Reaching a chosen lattice parameter a in Ti4CN3 (Pmmm) by adjusting pressure

At which pressure does the lattice parameter a of Ti4CN3 (Pmmm) reach 3.016 Å, within 0.002 Å? To answer this, calculations with MACE-MPA-0 in MACE are run at several settings. The calculations, however, can only be carried out at 0, 3, 6, 9 and 12 GPa, and at no other settings.

At 6 GPa, the initial run gives a value of 2.996 Å. The result up to this point is too low. It is known that pressure usually shortens the lattice parameters, so the setting has to be shifted accordingly, and with 3 GPa the calculation gives 3.006 Å. The linear estimate based on the two most recent runs is about 0.0 GPa. Since 0 GPa is the nearest setting available, we calculate there and find 3.017 Å. The result is close enough to the target value of 3.016 Å to fall within the tolerance, and the search is complete after three runs.